You wanted to know what strain along [0001] under uniaxial stress brings the mean nearest-neighbour distance of GaIn2As2P (P3m1) to 2.5211 Å, give or take 0.0010 Å. I ran PBEsol calculations in VASP to find out. Bear in mind that the only settings available for runs are 0, +1, +2 and +3 %.

I started at 0 %, which gave 2.5060 Å. Because stretching a crystal usually moves its atoms apart, a value that is too low tells you which side of the range to search. I therefore went to +2 % and got 2.5216 Å. That falls within the tolerance, so no further runs were needed.